# Finding the biaxial strain in the (11-20) plane that gives Si4SnC5 (P3m1) the wanted density

At which biaxial strain in the (11-20) plane does the density of Si4SnC5 (P3m1) come to 4.195 g/cm³, within 0.006 g/cm³? Calculations with MACE-MPA-0+D3(BJ) in MACE answer this. The settings that can be run are 0, +0.5, +1 and +1.5 %, and nothing in between.

The search begins at 0 %, which gives 4.242 g/cm³. So far the result is too high, and it is known that stretching a crystal usually lowers its density. The search therefore continues with +1 % and obtains 4.177 g/cm³. Drawing a straight line through the last two results gives an estimate of about +0.72 %. We run at +0.5 %, the nearest available setting, and get 4.209 g/cm³. No setting meets the tolerance. The target of 4.195 g/cm³ lies between the results for +0.5 % and +1 %, two neighbouring settings, but neither is close enough. The closer one is +0.5 %, with 4.209 g/cm³. A straight line between the two results reaches 4.195 g/cm³ at about +0.72 %.